Target for ZrTiPb2O6 (P4/mmm): a change in volume per atom of −3.539 %, within 0.200 %. I change the pressure and calculate each setting with SevenNet-0 in SevenNet. My runs have to be done at one of 3, 6, 9 and 12 GPa.

At 9 GPa the result is −4.996 %.
The value is below the target. To find out which way to move, I ran 3 GPa, which gives −1.801 %.
The last two runs, joined by a straight line, point to about 6.3 GPa. The closest I can take is 6 GPa, which gives −3.474 %.
This is within tolerance, so the search ends after three runs.

All runs from this entry, in the order I carried them out, are in the table below.

| pressure (GPa) | change in volume (%) |
|---|---|
| 9 | −4.996 |
| 3 | −1.801 |
| 6 | −3.474 |